# The minimum direct gap of In2CdSe4 (P-42m) as a function of shear strain between [110] and [001]

The question is this. At which shear strain between [110] and [001] does the minimum direct gap of In2CdSe4 (P-42m) reach 0.72 eV, within 0.01 eV? We answer it with calculations using LDA in GPAW. Not every setting can be computed. The runs are limited to 0, +2.25, +4.5 and +6.75 %.

The first run, at 0 %, gives 0.85 eV. The first setting tried was the outermost one available. The value it produced was too high. Only one direction is left open. The next run uses +4.5 % and returns 0.72 eV. This meets the target of 0.72 eV within the tolerance. The search took two runs.